Calculations with PBEsol in VASP 6.6.1 were used to determine the biaxial strain in the (001) plane at which Al4As3P (Pmm2) attains a band gap of 1.126 eV, within 0.010 eV. Within this study, runs can be made at -2.4, -1.6, -0.8 and 0 % and at no other setting.

We started at 0 %, which gives 1.193 eV.

-1.6 % was tried next, because the first run, made at the end of the range of settings, gave a value that was too high and left candidates on one side only. It gave 1.044 eV.

From a straight line through the two most recent points, the target lies at roughly -0.72 %. At -0.8 %, the closest setting available, we obtain 1.122 eV.

The result agrees with the target of 1.126 eV within the tolerance, so the search stopped here.

The runs described above are listed below in the order in which they were performed.

| strain (%) | band gap (eV) |
|---|---|
| 0 | 1.193 |
| -1.6 | 1.044 |
| -0.8 | 1.122 |